# Search over share of Hf replaced by Ti for a chosen volume per atom of HfO2 (P4_2/nmc)

This section looks for the share of Hf replaced by Ti that gives HfO2 (P4_2/nmc) a volume per atom of 11.099 Å³, within 0.060 Å³. All runs use optB88-vdW in SIESTA. Calculations are available only at 0, 25, 50, 75 and 100 %.

Run 1 is at 75 % and gives 10.386 Å³. This is below the target. A second point is needed to see the trend. At 25 % the value is 11.080 Å³. The tolerance is met. The search took two runs in total.